# Selecting one of the crystals of two elements by its elastic constant C11

Which of 10 crystals of two elements has an elastic constant C11 of 86.17 GPa, within 7.00 GPa? The elastic constant C11 is calculated for one candidate at a time with r2SCAN+D3(BJ) in the unnamed code.

The candidates and their volumes per atom from earlier calculations are listed in the table.

| candidate | structure | volume per atom (Å³) |
|---|---|---|
| CdS | wurtzite | 25.01 |
| TaP | I4_1md | 15.52 |
| Y2O3 | Ia-3 | 14.82 |
| CdTe | wurtzite | 34.64 |
| HgI2 | P4_2/nmc | 40.89 |
| InAs | zinc blende | 28.08 |
| MoS2 | P6_3/mmc | 17.90 |
| CdSe | wurtzite | 28.40 |
| SiS2 | P4_2/nmc | 20.78 |
| InSb | zinc blende | 34.65 |

In crystals of two elements, volume per atom and elastic constant C11 mostly move in opposite directions, according to earlier results. So a larger volume per atom points to a lower elastic constant C11. This guides the choice.

The search starts with MoS2, whose elastic constant C11 is 234.21 GPa. The value is too high. So the next pick is CdSe, whose volume per atom is larger, at 28.40 Å³. It gives 73.79 GPa. A straight line through the last two results puts the target at a volume per atom of about 27.59 Å³. Of the candidates left, InAs is closest, at 28.08 Å³. It gives 85.01 GPa. The target is met by InAs, with 85.01 GPa, after three runs.